Tuning the minimum direct gap of Ba2TiSnO6 (P4/mmm) by biaxial strain in the (001) plane

This search looks for the biaxial strain in the (001) plane at which Ba2TiSnO6 (P4/mmm) has a minimum direct gap of 2.402 eV, within 0.006 eV. Each run uses r2SCAN in VASP. Runs are available only at 0, +1, +2 and +3 %.

Run one is at 0 % and gives 2.480 eV.

The starting setting was the most extreme one available. Its value exceeded the target. Settings on the far side do not exist, so the search moved the other way. With +1 %, the value is 2.443 eV.

From a straight line through the last two runs, the target lies at about +2.1 %. At +2 %, the nearest setting, the result is 2.405 eV.

This value lies close enough to the target of 2.402 eV. The search is complete.

The table below lists all runs described above, in the order in which they were made.

| strain (%) | minimum direct gap (eV) |
|---|---|
| 0 | 2.480 |
| 1 | 2.443 |
| 2 | 2.405 |